To find out at which biaxial strain in the (001) plane the minimum direct gap of HfTiPb2O6 (Fm-3m) equals 2.60 eV within 0.01 eV, a series of vdW-DF runs was made in SIESTA. The crystal structures were relaxed with PBEsol before these calculations. The available runs cover -2.25, -1.5, -0.75 and 0 %, and nothing in between or beyond.

A first calculation at −0.75 % comes out at 2.66 eV. The target is lower than that, but one point isn't enough to know which way to go. A run at 0 % gives 2.69 eV. A linear estimate from the last two runs points to about −2.25 %. We use −2.25 %, the closest setting available, and get 2.60 eV. That result is within the tolerance, which ends the search.

To keep track, the runs above are listed again in the table, in the same order in which they were made.

```
strain (%)  minimum direct gap (eV)
−0.75                          2.66
0                              2.69
−2.25                          2.60
```